Searching crystals of space group P3m1 for a target minimum optical phonon frequency

This search goes through 14 crystals of space group P3m1 looking for a minimum optical phonon frequency of 106.72 cm⁻¹ within 3.00 cm⁻¹. The minimum optical phonon frequency of each candidate comes from a separate PET-OMat-S calculation in UPET 0.3.1. The table below lists the bulk modulus of each candidate, taken from earlier calculations.

```
candidate,bulk modulus (GPa)
AlIn2BAs4,60.8
EuSnN2,83.1
ZrTiWN3,287.7
NiAuSnSb,91.4
Co2NCl,85.2
CoNiPt,207.9
InNiAgPd,102.8
TaW3CN3,354.0
NiPdGe,108.3
TiNbN2,208.8
Al2In4Sb3As3,45.5
Si3GeSn2C4,129.6
MgZnCd2S4,55.8
Ga3In3Sb2As4,46.7
```

For crystals of space group P3m1, earlier calculations suggest that bulk modulus and minimum optical phonon frequency tend to rise together. The choice of the next candidate follows this trend.

Our first calculation is for InNiAgPd, with a result of 65.55 cm⁻¹.

Since we fell short, the next choice is CoNiPt, with a higher bulk modulus of 207.9 GPa. Its result is 88.42 cm⁻¹.

From the last two results, a linear estimate gives a bulk modulus of about 292.0 GPa. ZrTiWN3, at 287.7 GPa, is the closest remaining candidate, and the calculation gives 106.20 cm⁻¹.

The result lies within the tolerance, which makes this crystal the answer.